Search over pressure for a prescribed minimum direct gap of AgPN2 (I-42d)

The question is at which pressure the minimum direct gap of AgPN2 (I-42d) equals 9.465 eV, to within 0.020 eV. It is answered by ωB97X calculations carried out in VASP. Structures used in these calculations had been relaxed with r2SCAN. Runs are available only at the following settings: 0, 4, 8, 12 and 16 GPa.

The first run is made at 0 GPa and gives 9.341 eV.

The first run used a setting at one end of the available range and gave a value below the target. Only settings on one side remain. The next run uses 8 GPa and gives 9.559 eV.

A straight line through the last two runs reaches the target at about 4.6 GPa. The nearest available setting is 4 GPa, which gives 9.456 eV.

This meets the target: at 4 GPa the value is 9.456 eV. The search used three runs.